At which share of Br replaced by I does the refractive index of BeBr2 (Ibam) come to 1.803, within 0.009? Calculations with r2SCAN+D3(BJ) in the unnamed plane-wave code answer this. Keep in mind that calculations are possible at 0, 25, 50, 75 and 100 % only.

At 100 %, the first run gives 1.900.

Since the starting setting was an extreme one and its result came out too high, the search can only move in one direction. Trying 50 % gives 1.803. That is close enough to 1.803 to lie within the tolerance, so the search stops after two runs.